# Identification of a crystal with a given Debye temperature among crystals that contain tungsten

It was to be determined which of 15 crystals that contain tungsten has a Debye temperature of 267.4 K within 10.0 K. Candidates were calculated one after the other using the chgnet package at the CHGNet 0.3.0 level. The volume per atom of each candidate is known from earlier calculations and is listed below.

\begin{tabular}{lr}
\hline
candidate & volume per atom (Å³) \\
\hline
W3MoO12 (Cm) & 14.505 \\
WN (WC type) & 10.402 \\
WSn3Pb3O12 (R3) & 14.397 \\
MgZnW2O8 (P2) & 11.525 \\
Al3WMo2O12 (C2/m) & 10.540 \\
W3Mo (P4/mmm) & 16.132 \\
Hf2WSiO8 (P2) & 11.197 \\
WN (wurtzite) & 11.890 \\
Zr3WO8 (P1) & 12.272 \\
TaW2O8 (Cmmm) & 12.176 \\
ZrWO4 (P2/c) & 14.429 \\
NbW2 (Fmmm) & 16.789 \\
HfWO5 (Pmma) & 13.039 \\
VWO5 (Pmn2\_1) & 13.443 \\
WSn3O8 (P2) & 13.197 \\
\hline
\end{tabular}

Earlier results for crystals that contain tungsten show that those with a larger volume per atom mostly have a lower Debye temperature. This is used to guide the choice of candidates.

The first candidate was W3Mo, for which a Debye temperature of 248.5 K was obtained. The value falls short of the target. Accordingly, ZrWO4, whose volume per atom is smaller at 14.429 Å³, was calculated next and yielded 268.7 K. The target of 267.4 K is thus met within the tolerance, and the search is concluded after two runs.